We search 12 crystals that contain nickel for one with a maximum zone-centre phonon frequency without LO shift of 232.84 cm⁻¹ to within 7.00 cm⁻¹, computing each candidate in turn with MACE-MPA-0 in MACE.

Earlier calculations give the volume per atom of each candidate:

```
candidate           volume per atom (Å³)
MnFe2Ni5 (Cmmm)                    11.33
Fe4Ni3Pt (Cmmm)                    12.12
Fe5Ni (R-3m)                       13.74
VCo2NiSi2 (Pmn2_1)                 11.50
FeCoNi6 (Pmm2)                     11.04
LaScNiO4 (I4mm)                    12.29
NiSn (NiAs type)                   17.66
MnFe2Ni6Pd3 (Pm)                   12.57
In2Ni2CuAg (Amm2)                  17.95
MnFe2NiGe2 (P3m1)                  12.27
Ti2Al5Ni (P2)                      15.37
Co3NiTe4 (P2/m)                    18.00
```

For crystals that contain nickel, a lower maximum zone-centre phonon frequency without LO shift has mostly been found together with a larger volume per atom, and the selection relies on this. The search begins with MnFe2Ni6Pd3. Its calculated maximum zone-centre phonon frequency without LO shift is 248.28 cm⁻¹. This is too high, so a crystal with a larger volume per atom follows: Fe5Ni, with 13.74 Å³. It gives 231.78 cm⁻¹. The search concludes with this crystal, which matches the target.